### Setting the volume per atom of Ti2AlN (P6_3/mmc) through the biaxial strain in the (0001) plane

The volume per atom of Ti2AlN (P6_3/mmc) is to be brought to 12.33 Å³, within 0.03 Å³. The required biaxial strain in the (0001) plane is found by runs with PBEsol, done in the unnamed code. Available settings: -3, -2, -1 and 0 %. No other settings can be run.

The search is started at 0 %. The result is 12.87 Å³. The present value is too high. The side to search is set by a known relation: stretching a crystal usually gives it more volume. Accordingly -1 % is used. It yields 12.70 Å³. By a linear estimate, about -3.2 % is needed. This is rounded to -3 %. There, 12.33 Å³ is obtained. The result is close enough to 12.33 Å³, and the search is complete.